We look for the strain along [100] under uniaxial stress at which the volume per atom of TaMo3Te3S5 (Pm) reaches 21.05 Å³, within 0.01 Å³, using r2SCAN+D3(BJ) in VASP 6.6.1. The available settings are 0, +0.8, +1.6 and +2.4 %, and runs are limited to these.

First, at +0.8 %: 20.97 Å³.

It is known that stretching a crystal usually gives it more volume. As the current value is too low, the search moves to +1.6 % and obtains 21.05 Å³. That is close enough to the target of 21.05 Å³, and the search stops here.